A search of crystals that contain tantalum for a given longitudinal speed of sound

The target is a longitudinal speed of sound of 5.23 km/s, within 0.10 km/s, among 15 crystals that contain tantalum. Calculations with PET-MAD-S 1.6 in UPET 0.3.1 were done for one candidate at a time. The following table shows the mean nearest-neighbour distance of each candidate, which was obtained in earlier calculations.

```
candidate,mean nearest-neighbour distance (Å)
Ti3TaSi4 (Pm),2.4685
TaNbC2 (P2/m),2.2261
TiTaCN (Cm),2.1482
ZrTa2NbSi2 (Fmm2),2.6322
TaNbVCN2 (Amm2),2.0720
TaNb2P3 (Cm),2.5359
Ta2Si2Ge3C (Cmm2),2.2374
Ta3VB4 (Cm),2.1060
Hf4TaNb2C7 (Cm),2.2546
HfTa2Nb3C6 (Cm),2.2338
Ta7Nb (Im-3m),2.8683
TaWSi3Ge (Cm),2.6275
TaRuP2 (Pmm2),2.4576
Ba2TaInO6 (P4/mmm),2.1809
HfTa3C4 (Pm-3m),2.2487
```

Previous results indicate that, for crystals that contain tantalum, those with a larger mean nearest-neighbour distance tend to have a lower longitudinal speed of sound. I used this to select the candidates.

I began with TaWSi3Ge, which gives 5.95 km/s. As this is too high, a crystal with a larger mean nearest-neighbour distance was needed, and Ta7Nb, at 2.8683 Å, gives 3.34 km/s. Based on a straight line through the last two results, the mean nearest-neighbour distance needed is about 2.6939 Å. The closest remaining candidate is ZrTa2NbSi2 (2.6322 Å), giving 5.46 km/s. The search therefore ended without a match. On the basis of the results so far and the rule guiding the search, the crystal being sought should have a mean nearest-neighbour distance between 2.6322 Å and 2.8683 Å, yet none of the untried candidates falls within that range. The closest result was that of ZrTa2NbSi2, at 5.46 km/s.